### Screening crystals of four elements by mean nearest-neighbour distance

Here is the search for a mean nearest-neighbour distance of 2.249 Å, within 0.030 Å, among 8 crystals of four elements. The mean nearest-neighbour distance was calculated for one candidate at a time, with MACE-MPA-0+D3(BJ) in MACE.

We already have the mean atomic mass for all of them, as listed here.

```json
[
  {"candidate": "In6SbAs2P3", "structure": "Cm", "mean atomic mass (u)": 87.8},
  {"candidate": "ScAgSeO", "structure": "I4_1md", "mean atomic mass (u)": 61.9},
  {"candidate": "NaLiNb2O6", "structure": "R3", "mean atomic mass (u)": 31.2},
  {"candidate": "ZrSi3Ge2O12", "structure": "P1", "mean atomic mass (u)": 28.5},
  {"candidate": "In4As2PN", "structure": "I-4", "mean atomic mass (u)": 81.8},
  {"candidate": "KYTi2O6", "structure": "I-42m", "mean atomic mass (u)": 32.0},
  {"candidate": "Sn4TeSeS6", "structure": "R3m", "mean atomic mass (u)": 72.8},
  {"candidate": "Zn2GeSnO6", "structure": "R3", "mean atomic mass (u)": 41.8}
]
```

I chose candidates with one trend in mind: in earlier results for crystals of four elements, those with a higher mean atomic mass tend to have a larger mean nearest-neighbour distance.

First up was KYTi2O6, at 2.064 Å.

Too low, so I moved to a crystal with a higher mean atomic mass, namely ScAgSeO (61.9 u), which gave 2.231 Å.

This crystal fits the target, so no further candidates needed checking.